Screening crystals of space group Fmmm by formation energy

The question is which of the 13 crystals of space group Fmmm reaches a formation energy of −0.86 eV/atom within 0.07 eV/atom. Each candidate gets its own calculation with r2SCAN in VASP.

The mean nearest-neighbour distance of each candidate is known from earlier calculations. The table lists it.

```
candidate  mean nearest-neighbour distance (Å)
Al2TeS                                   2.566
SnSiO4                                   1.707
ReW2                                     2.712
CdSnPb                                   3.115
AgW2                                     2.714
GaInTeS                                  2.791
Ga2TeS                                   2.616
MgSnPb                                   3.092
Rb2Ni3S4                                 2.465
In3Ru2Pb                                 2.765
In2TeS                                   2.829
Ta2Ag                                    2.806
Mg2SeS                                   2.627
```

Earlier results for crystals of space group Fmmm show that a larger mean nearest-neighbour distance mostly goes with a higher formation energy. This guides the choice among the candidates.

1. The search starts with Ga2TeS, whose formation energy is −0.35 eV/atom.
2. The result lies above the target. Next is Rb2Ni3S4, with a smaller mean nearest-neighbour distance of 2.465 Å. It gives −0.89 eV/atom.

This crystal meets the target of −0.86 eV/atom. The search stops here.